Matching a required density within crystals of space group R3m

The search covers 12 crystals of space group R3m, and ends when a candidate with a density of 3.976 g/cm³, within 0.100 g/cm³, is found. Each PBE calculation is done in GPAW.

The candidates are listed below with their mean atomic mass, which is already known.

\begin{tabular}{lr}
\hline
candidate & mean atomic mass (u) \\
\hline
Y2Pt2BiSb & 149.79 \\
Al3Fe3Te4O4 & 58.78 \\
LaCeZn17 & 73.18 \\
ZrVC & 51.39 \\
CrCuAsBr & 67.59 \\
Li4Y3GaSe8 & 62.25 \\
LiInSe2 & 69.93 \\
AlGa3SbP3 & 56.35 \\
Al3In2P5 & 46.55 \\
NaAgIBr & 84.42 \\
MgZnIN & 57.65 \\
LiBSe2 & 43.92 \\
\hline
\end{tabular}

Among crystals of space group R3m, a higher mean atomic mass has mostly gone with a higher density in earlier results. The search uses this to pick the next candidate.

ZrVC is tried first and gives 6.113 g/cm³.

This is too high, so a crystal with a lower mean atomic mass is tried next: LiBSe2, whose mean atomic mass is 43.92 u. It gives 3.933 g/cm³.

The search is complete after two runs, as this is the crystal sought.